Among 15 films with (010) faces, we look for a density of states near the Fermi level of 0.645 states/eV per atom, within 0.030 states/eV per atom. The density of states near the Fermi level of each candidate is calculated in turn, with PBEsol in Quantum ESPRESSO. Earlier calculations provide the mean nearest-neighbour distance for all candidates, listed here.

```
candidate,crystal structure,film,mean nearest-neighbour distance (Å)
TiTaSi4(010),Amm2,7.1 Å,2.4669
YMgRu(010),Cmcm,9.1 Å,2.7490
ZrHfSi2(010),Pmc2_1,15.7 Å,2.5604
TaW3(010),Cmmm,6.8 Å,2.7090
HfTiV2S4(010),–,"12 Å, Hf at the surface",2.3555
YSc5N6(010),Cmmm,20.4 Å,2.2111
NbW(010),Cmme,4.5 Å,2.6532
Zr6CN5(010),Cmmm,20.6 Å,2.2469
Zr2ZnAl2Ni(010),C2/m,7.6 Å,2.5364
ZrHf3N4(010),C2/m,4.8 Å,2.1918
PdPtGe2(010),Pmc2_1,12.3 Å,2.4628
PdPtSi(010),Amm2,9.3 Å,2.4228
TiIrSi2(010),Pmc2_1,9.3 Å,2.3847
YNiC2(010),Amm2,9.0 Å,1.7885
NbW2Mo2(010),Fmm2,4.5 Å,2.5582
```

We can use what is known about films with (010) faces. In earlier results, those with a larger mean nearest-neighbour distance mostly had a higher density of states near the Fermi level, and we choose the next candidate accordingly.

The search starts at YNiC2(010), and the density of states near the Fermi level we obtain is 0.408 states/eV per atom.

Too low. We therefore choose ZrHf3N4(010), with a larger mean nearest-neighbour distance of 2.1918 Å, and obtain 0.627 states/eV per atom.

So this crystal fits the target within the tolerance, and we stop here.